The question is at which pressure the lattice parameter a of Ge2Pb5C3 (P3m1) reaches 3.6485 Å, within 0.0040 Å. Calculations with PBEsol in VASP answer it. Only the settings 0, 1.5, 3 and 4.5 GPa are available for runs.

Starting at 0 GPa gives a value of 3.6846 Å.

The result up to now is too high. The relevant fact is that pressure usually shortens the lattice parameters. This points toward 3 GPa. At 3 GPa the value is 3.6215 Å.

A straight line through the last two runs reaches the target at about 1.7 GPa. The nearest available setting is 1.5 GPa. It gives 3.6506 Å.

This value counts as a match for the target of 3.6485 Å. The search ends here.

The runs are summarized below. The rows follow the sequence of calculations.

| pressure (GPa) | a (Å) |
|---|---|
| 0 | 3.6846 |
| 3 | 3.6215 |
| 1.5 | 3.6506 |